The question is at which pressure the density of Zn2SeS (P3m1) reaches 4.827 g/cm³, within 0.006 g/cm³. Calculations with PBEsol in VASP are used to answer it. It should be recorded that runs were possible at 0, 0.5, 1, 1.5 and 2 GPa and at no other settings.

The series began at 1.5 GPa, with a result of 4.923 g/cm³.

It is known that pressure raises the density. As the present value is too high, the search moved to 1 GPa, which gave 4.891 g/cm³.

A linear estimate from the last two results places the target near 0.00 GPa. The run at 0 GPa, the closest setting available, gave 4.825 g/cm³.

The target is thus met within the tolerance, and the search concludes.

The runs described above are listed below in the order in which they were carried out.

| pressure (GPa) | density (g/cm³) |
|---|---|
| 1.5 | 4.923 |
| 1 | 4.891 |
| 0 | 4.825 |